Target for ZnS (P6_3mc): minimum direct gap of 1.92 eV, tolerance 0.02 eV. The setting varied is biaxial strain in the (10-10) plane. Calculations use PBE in VASP 6.6.1. The available settings are 0, +1, +2 and +3 %, and no others can be run.

At 0 % the result is 2.03 eV.

Too high on the first run, which already used an extreme setting. The search can only continue on the opposite side. +1 % gives 1.92 eV.

This is within tolerance of the target, so the search ends.